### Finding the biaxial strain in the (001) plane that gives Sr2BiAsO6 (I4/m) a chosen mean nearest-neighbour distance

Which biaxial strain in the (001) plane gives Sr2BiAsO6 (I4/m) a mean nearest-neighbour distance of 2.042 Å, within 0.001 Å? This is found by calculation, with PET-OMat-S+D3(BJ) in UPET. Runs are possible only at -4.5, -3, -1.5 and 0 %.

The search begins at 0 %, which gives 2.062 Å.

-3 % is tried next because the value so far is too high and stretching a crystal usually moves its atoms apart. The result is 2.042 Å.

This lies close enough to the target of 2.042 Å, and the search stops after two runs.